### Setting the band gap of CdSnO3 (R-3) by thickness of a film with (0001) faces

For CdSnO3 (R-3), the thickness of a film with (0001) faces is sought that brings the band gap to 2.1 eV, within 0.1 eV, using LDA calculations in Quantum ESPRESSO. No setting other than 4.9, 9.9, 14.8 and 19.7 Å can be run.

Run one, at 14.8 Å: 1.5 eV.

One run cannot show the direction for a value below the target. A run at 4.9 Å is added and gives 2.0 eV.

This matches the target within the tolerance. The search ends here, after two runs.